### Tuning the mean nearest-neighbour distance of MgZn2CdTe4 (Cm) by biaxial strain in the (001) plane

This section reports on a search for the biaxial strain in the (001) plane at which MgZn2CdTe4 (Cm) attains a mean nearest-neighbour distance of 2.723 Å, with a tolerance of 0.001 Å. All runs use PBE in VASP 6.6.1. The available settings are limited to 0, +0.75, +1.5 and +2.25 %, and calculations at intermediate values are not possible.

The initial run was made at 0 % and produced 2.718 Å. The value obtained so far is too low. Since stretching a crystal usually moves its atoms apart, the next run was made at +0.75 %, which gives 2.723 Å. This lies within the tolerance of the target, and the search is concluded after two runs.